## Tuning the lattice parameter c of PdS (P4_2/m) by pressure

Calculations with MACE-MPA-0 in MACE 0.3.16 were used to determine at which pressure the lattice parameter c of PdS (P4_2/m) came to 6.71 Å, within 0.01 Å. Only the settings 0, 3, 6 and 12 GPa were available for the runs.

The first run, at 0 GPa, gave 6.82 Å. Because pressure usually shortens the lattice parameters, and the value obtained so far was too high, the appropriate next setting was 6 GPa. It gave 6.75 Å.

Drawing a straight line through the last two results placed the target near 9.4 GPa. The closest setting available was 12 GPa, and it gave 6.70 Å. This met the target within the tolerance, which concluded the search.